# Finding the share of Mo replaced by Ta that sets the lattice parameter a of Mo (bcc)

Goal: find the share of Mo replaced by Ta that gives Mo (bcc) a lattice parameter a of 3.212 Å, to within 0.008 Å. Each run is a PET-MAD-S 1.6 calculation in UPET. Calculations exist for 0, 25, 50, 75 and 100 % and for no other settings.

The first run, at 25 %, gives 3.187 Å. Below target. With only one run the direction is unclear, so we test 50 %, which gives 3.226 Å. Neighbouring settings 25 % and 50 % bracket the target of 3.212 Å. Neither result is close enough. The nearer one is 50 %, with 3.226 Å. A straight line between them meets the target at about 41 %.